**Crystals that contain gallium: a search by basal-plane lattice thermal conductivity at 300 K**

Task: among 11 crystals that contain gallium, find one with a basal-plane lattice thermal conductivity at 300 K of 21.87 W/(m K), within 4.00 W/(m K). Each candidate is calculated in turn with PET-MAD-S 1.6 in UPET 0.3.1.

For every candidate, the mean atomic mass is already available:

```
candidate   structure  mean atomic mass (u)
GaB2P3          I-4m2                    31
AlGa2InAs4       P3m1                    73
Al2GaAs2P       I-4m2                    51
Al3Ga2As5       I-4m2                    60
GaIn6P7           R3m                    70
AlGa2N3         I-4m2                    35
GaAlP2          P-4m2                    40
GaAgSe2         I-42d                    84
Ga3SbP2         I-4m2                    65
GaIn5P6          P3m1                    69
AlGa2InSb4       P3m1                    96
```

Earlier results for crystals that contain gallium help here. In these, the basal-plane lattice thermal conductivity at 300 K is mostly lower when the mean atomic mass is higher.

First candidate: GaAgSe2. Result: 1.02 W/(m K). That is too low. So a crystal with a lower mean atomic mass is next: AlGa2InAs4, with 73 u. It gives 24.24 W/(m K). This crystal matches the target. The search ends.